Screening crystals of three elements for a given maximum zone-centre phonon frequency without LO shift

This search runs through 15 crystals of three elements one at a time, calculating the maximum zone-centre phonon frequency without LO shift with MACE-MPA-0+D3(BJ) in MACE 0.3.16, until one gives 873.7 cm⁻¹ within 20.0 cm⁻¹.

The table lists the bulk modulus of every candidate, taken from earlier calculations.

```
candidate	structure	bulk modulus (GPa)
HfGeO4	Cmmm	202.38
Zr3Si3N8	Pm	126.57
SrZn2O3	Immm	126.97
AlIn7N8	Cm	130.13
Mg5Zn3Se8	R3m	73.97
PtSnS4	P-3m1	47.97
ZrPtS4	P3m1	48.72
NaSbO3	P4/mbm	149.00
Bi4Se3S3	C2/m	35.34
RbK5Br6	C2/m	17.19
Mg2Zn3O5	I-4m2	130.15
As4S3O3	C2	21.82
Al8AsP7	Cm	101.52
SiGeO4	Cmmm	258.29
Ga8Se7S	Cm	36.36
```

For crystals of three elements, earlier results link a higher bulk modulus to a higher maximum zone-centre phonon frequency without LO shift in most cases. Candidates are chosen with this in mind.

The first candidate is RbK5Br6. Its maximum zone-centre phonon frequency without LO shift comes out as 140.6 cm⁻¹. The value is too low. The candidate SiGeO4 has a higher bulk modulus, 258.29 GPa, and its result is 878.7 cm⁻¹. This crystal is the one sought, and the search stops after two runs.